**Search among crystals of four elements for a given effective electron mass**

The question is which of 10 crystals of four elements has an effective electron mass of 0.195 mₑ, within 0.020 mₑ. The effective electron mass is calculated for one candidate at a time with PBEsol in VASP. Earlier calculations provide band gap for all candidates, as summarised below.

```
candidate    structure  band gap (eV)
Si4GeSnO12        C222            3.6
Ba3HfTiO7         I4mm            1.9
Zr2TiSnO8         Pmma            1.9
Al2GaBP4          Pmm2            0.7
ZnAg2SiS4       Pmn2_1            1.3
Mg3Zn3Cd2O8         Cm            0.6
AlCd2AgSe4       I-42m            0.7
Li2NbSbO6       P4/mmm            1.2
BaSr2Ti3O9       P-3m1            1.8
YSc2In2N5           P1            1.4
```

Since earlier results for crystals of four elements show that a larger effective electron mass is mostly found together with a larger band gap, the candidates were chosen accordingly. YSc2In2N5 was calculated first and gives 0.465 mₑ. To bring the result down, Mg3Zn3Cd2O8 was tried, having a smaller band gap of 0.6 eV. It gives 0.201 mₑ. This crystal is thus the one that was sought, found after two runs.